### Tuning the density of Ga3AlN4 (Cm) through the biaxial strain in the (010) plane

The density of Ga3AlN4 (Cm) should come to 5.40 g/cm³, within 0.01 g/cm³. I searched for the biaxial strain in the (010) plane that does this, using PBE in Quantum ESPRESSO. The calculations can only be done at -3, -2, -1 and 0 %, so those are the values to pick from.

The first run, at 0 %, gave 5.28 g/cm³. We are too low at this point. It is known that stretching a crystal usually lowers its density. That points to −2 %, which gives 5.43 g/cm³.

The target sits between what −2 % and 0 % gave. A run at −1 %, between them, gave 5.36 g/cm³. The search ends without a match. The target of 5.40 g/cm³ lies between the results for −2 % and −1 %, which are neighbouring settings. Both miss the tolerance. −2 % comes closest, with 5.43 g/cm³. A line between the two points gives about −1.6 %.

Below is each run I described, in the same order.

\begin{tabular}{lr}
\hline
strain (\%) & density (g/cm³) \\
\hline
0 & 5.28 \\
-2 & 5.43 \\
-1 & 5.36 \\
\hline
\end{tabular}